The aim was a band gap of 3.05 eV for SiGeO4 (P2/c), with a tolerance of 0.02 eV, reached by varying the biaxial strain in the (001) plane. All runs were done in VASP 6.6.1 at the PBE level. Runs were available for -1, 0, +1 and +2 %, and only for these.

Starting at 0 %, the calculation returned 2.91 eV. The value was below the target. With one run only the direction was unknown, so -1 % was tried next, giving 3.06 eV.

The result lay within the tolerance of the target, so no further runs were made. An interpolation between the runs placed exactly 3.05 eV near -0.93 %.